The question for this entry: which of 11 crystals that contain carbon has a maximum zone-centre phonon frequency without LO shift of 347.60 cm⁻¹, within 30.00 cm⁻¹? We calculate the maximum zone-centre phonon frequency without LO shift with MACE-MPA-0 in MACE 0.3.16, one candidate at a time.

The table below lists the mean nearest-neighbour distance of each candidate, taken from earlier calculations.

| candidate | mean nearest-neighbour distance (Å) |
|---|---|
| CaPbC2O6 (R-3) | 1.537 |
| Ti2FeSnC (P4/mmm) | 2.187 |
| TiNb2MoC2 (Cm) | 2.143 |
| Na6SeC (P-6m2) | 2.740 |
| Ge3Pb4C (Amm2) | 2.532 |
| TaWMo2C4 (P3m1) | 2.198 |
| TiTa4NbC2N4 (P3m1) | 2.206 |
| K6CO (P-6m2) | 2.885 |
| Nb6CN2 (P-3m1) | 2.181 |
| SiCO4 (C222_1) | 1.432 |
| Ge2SnPb3C2 (Pmm2) | 2.427 |

A useful guide for crystals that contain carbon: in earlier results, a larger mean nearest-neighbour distance mostly came with a lower maximum zone-centre phonon frequency without LO shift. We choose candidates with this in mind.

The first candidate is Ti2FeSnC. Its maximum zone-centre phonon frequency without LO shift comes out as 651.58 cm⁻¹.

Too high. The next candidate is Ge3Pb4C, with a larger mean nearest-neighbour distance of 2.532 Å, and it gives 351.97 cm⁻¹.

This is close enough to the target of 347.60 cm⁻¹, and the search ends with this crystal after two runs.